The question here is at which pressure the volume per atom of WMoSe4 (P-3m1) reaches 18.70 Å³, within 0.09 Å³. Calculations with rev-vdW-DF2 in VASP answer it. Since the calculations can only be done at 0, 1.5, 3 and 6 GPa, the question really comes down to which of these settings gets closest.

I started at 0 GPa, which gives 20.56 Å³. The current result is too high, and pressure lowers the volume per atom. Putting those two together, the next setting to try was 3 GPa. It gave 19.45 Å³. The last two points, joined by a straight line, hit the target at about 5.0 GPa. The nearest setting to that is 6 GPa, which comes out at 18.73 Å³. Since this is within the tolerance, the search is finished, with three runs in total.

If it helps, this table lists each run from the first to the last.

| pressure (GPa) | volume per atom (Å³) |
|---|---|
| 0 | 20.56 |
| 3 | 19.45 |
| 6 | 18.73 |